Calculations with PBE+D3 in CP2K are used, one candidate at a time, to find which of 16 crystals that contain silicon reaches a volume per atom of 14.844 Å³, allowing 0.800 Å³.

Already known for all of them, the mean atomic mass is shown in the following table.

```
candidate   structure  mean atomic mass (u)
Cu2HgSiTe4      I-42m                 108.3
SiGeO4           Cmmm                  27.5
Li2HgSiTe4      I-42m                  94.1
CaSi             Cmcm                  34.1
Si4PbC5           R3m                  38.0
SiSe2              C2                  62.0
Si3SnO8            C2                  27.6
SnGeSiC          Pmm2                  57.9
MgCdSi2As4        I-4                  61.6
SiCO4            P2_1                  17.3
SiSnS4             P2                  45.8
SnSiO4           Cmmm                  35.1
SiGeAs2Cl2         C2                  53.6
SiSnSe4            P2                  77.1
BaSiSO2        P4/mmm                  45.9
SiC               R3m                  20.0
```

The choice is guided by earlier results for crystals that contain silicon, in which the mean atomic mass and the volume per atom mostly rise together. The calculation for SiGeO4, the first candidate, yields a volume per atom of 8.853 Å³. Since the result lies below the target, the next candidate should have a higher mean atomic mass. The crystal BaSiSO2, with 45.9 u, gives 14.727 Å³. The value is close enough to the target of 14.844 Å³, so the search ends with this crystal.